Adjusting pressure to reach a target density for TiSnPb2O6 (Pmm2)

I want the pressure that brings the density of TiSnPb2O6 (Pmm2) to 8.642 g/cm³, within 0.030 g/cm³, and I find it through MACE-MPA-0 calculations in MACE 0.3.16. Only the following settings can be used for a run: 0, 2, 4, 6 and 8 GPa.

At 0 GPa, the first calculation yields 8.186 g/cm³. So far the result has been too low. Pressure raises the density, which is why I chose 2 GPa for the next run. The result was 8.348 g/cm³.

A straight line through the last two runs reaches the target at about 5.6 GPa. The nearest available setting is 6 GPa, which gives 8.622 g/cm³. This result is close enough to the target of 8.642 g/cm³, and I end the search after three runs.

I collect all of the runs in the following table, in the order in which they were made.

```
pressure (GPa),density (g/cm³)
0,8.186
2,8.348
6,8.622
```